Problem: which of 11 crystals that contain gallium has a band gap of 1.015 eV, within 0.200 eV? The band gap is calculated for one candidate at a time with optB88-vdW in SIESTA. Structural relaxation was not part of these runs: it had been done before with r2SCAN. The mean atomic mass of each candidate is already known and listed below.

<table>
<tr><th>candidate</th><th>mean atomic mass (u)</th></tr>
<tr><td>TiGa5Cu2 (I4/mmm)</td><td>65.45</td></tr>
<tr><td>AlGaSbP (Pm)</td><td>62.36</td></tr>
<tr><td>GaAlP2 (R3m)</td><td>39.66</td></tr>
<tr><td>Mg2GaIn3O8 (R-3m)</td><td>42.20</td></tr>
<tr><td>ScGaO3 (P6_3/mmc)</td><td>32.54</td></tr>
<tr><td>MgGaIn2 (I-4m2)</td><td>80.92</td></tr>
<tr><td>ScGaO3 (Pnma)</td><td>32.54</td></tr>
<tr><td>TaGaO4 (C2/m)</td><td>52.44</td></tr>
<tr><td>GaAgRe2 (P4/mmm)</td><td>137.50</td></tr>
<tr><td>GaAlSb2 (R3m)</td><td>85.06</td></tr>
<tr><td>Y6Sc4GaInN12 (C2/m)</td><td>44.41</td></tr>
</table>

Here we rely on earlier results for crystals that contain gallium, in which a higher mean atomic mass mostly goes together with a smaller band gap. Starting with Y6Sc4GaInN12, the calculation gives a band gap of 0.486 eV. As the value falls short of the target, the next candidate should have a lower mean atomic mass. This is ScGaO3 (P6_3/mmc), at 32.54 u, which gives 2.815 eV. By a straight line through the two latest results, the target lies near a mean atomic mass of 41.71 u. Trying Mg2GaIn3O8 (42.20 u) gives 2.057 eV. Taken together, the results so far and the rule that guided the search place the wanted crystal at a mean atomic mass between 42.20 u and 44.41 u. None of the untried candidates falls in that interval, so the search ends here without a match. The closest result was that of Y6Sc4GaInN12, at 0.486 eV.